The aim was to find which of 10 crystals of space group Cmcm had a mean nearest-neighbour distance of 1.55 Å, within 0.05 Å. The mean nearest-neighbour distance was calculated for one candidate at a time with r2SCAN in VASP 6.6.1. For all candidates, the mean atomic mass was known beforehand:

```
candidate  mean atomic mass (u)
MnHO2                        22
NaBF4                        18
HfAl                        103
CrNiO4                       29
NaBCl4                       29
Ag2S                         83
SrPdS2O                      55
NaBBr4                       59
NiB                          35
K2CuSb                       66
```

Earlier data on crystals of space group Cmcm linked a higher mean atomic mass with a larger mean nearest-neighbour distance in most cases. This relation, limited to crystals of space group Cmcm, directed the search.

The first calculation, for NiB, returned 1.93 Å. The result lay above the target. The next candidate, NaBF4, had a lower mean atomic mass (18 u) and gave 1.55 Å. With this result inside the tolerance, the crystal was identified and no further candidates were examined. The search used two runs.